We want the pressure at which HfSe2 (CdI2 type) has a density of 8.35 g/cm³, with a tolerance of 0.03 g/cm³. Each run is a PET-OMat-S+D3(BJ) calculation in UPET. The available settings are 0, 1, 2 and 4 GPa. Values between them cannot be run.

The first run, at 1 GPa, gives 7.87 g/cm³.

At this point the result is too low. It is known that pressure raises the density. Applying this, the next setting is 4 GPa, and the run gives 8.33 g/cm³.

No further runs are needed, because this value is within the tolerance. In total, the search took two runs.